The share of Te replaced by S at which CrSiTe3 (single layer) reaches a target formation energy

For CrSiTe3 (single layer), we search for the share of Te replaced by S that brings the formation energy to -0.523 eV/atom. A result within 0.020 eV/atom counts as a match. The method is PBE, and the program is GPAW 26.7.0. Only the following settings are possible for the runs: 0, 16.7, 66.7, 83.3 and 100 %.

The first result, at 100 %, is -0.618 eV/atom. The search started at one end of the range, and the result was too low. That leaves only the settings on one side. I chose 66.7 % for the next run. The result was -0.452 eV/atom. A linear estimate from the last two runs gives about 81 %. The closest setting we have is 83.3 %. The run there gives -0.531 eV/atom. That is close enough to the target of -0.523 eV/atom. The search stops here.